**Finding the pressure at which Cd (hcp) reaches a target maximum zone-centre phonon frequency without LO shift**

The task is to tune the pressure for Cd (hcp) until its maximum zone-centre phonon frequency without LO shift is 133.23 cm⁻¹, give or take 0.90 cm⁻¹. Each run is a PBEsol calculation in the unnamed plane-wave code. The available settings are 0, 1, 2, 3 and 4 GPa. No other values can be run.

We start at 0 GPa. The result is 115.67 cm⁻¹. As the first run was made at an end of the range and fell short, there is just one direction left to explore. Trying 1 GPa gives 120.64 cm⁻¹.

From the last two runs, a linear estimate gives about 3.5 GPa. The closest setting we can use is 4 GPa. This gives 133.81 cm⁻¹. This meets the target of 133.23 cm⁻¹. The search took three runs.